We have 12 crystals that contain selenium and want the one whose effective electron mass is 0.39 mₑ, give or take 0.01 mₑ. Using HSE06 in VASP 6.6.1, we compute the effective electron mass candidate by candidate.

The table lists the minimum direct gap of each candidate, as known from earlier calculations.

| candidate | minimum direct gap (eV) |
|---|---|
| Ag2SnTe2Se (Cmc2_1) | 0.639 |
| CuBSe2 (I-42d) | 2.413 |
| ZnHgSeS (P3m1) | 1.227 |
| HgPb2SeS2 (P-3m1) | 1.134 |
| Cd6SeS5 (P-62m) | 1.493 |
| Na2MgSnSe3S (Cm) | 2.209 |
| Ba2HfSe2S2 (I4/mmm) | 1.417 |
| Sc2AgAsSe2 (I-4m2) | 2.424 |
| Be4Te3Se (P-4m2) | 2.605 |
| Li2HgSiSe4 (I-42m) | 2.333 |
| Na2AlBSe4 (I-4) | 3.701 |
| AlAg2BSe4 (I-4) | 2.446 |

Earlier results for crystals that contain selenium show that those with a larger minimum direct gap mostly have a larger effective electron mass. We use this to guide the choice. Starting with Ag2SnTe2Se, we get 0.08 mₑ. Since the result is below the target, we pick Cd6SeS5, with a larger minimum direct gap of 1.493 eV. Result: 0.12 mₑ. Too low, so we move to a larger minimum direct gap and try CuBSe2 (2.413 eV), which gives 0.39 mₑ. This crystal meets the target, and we stop after three runs.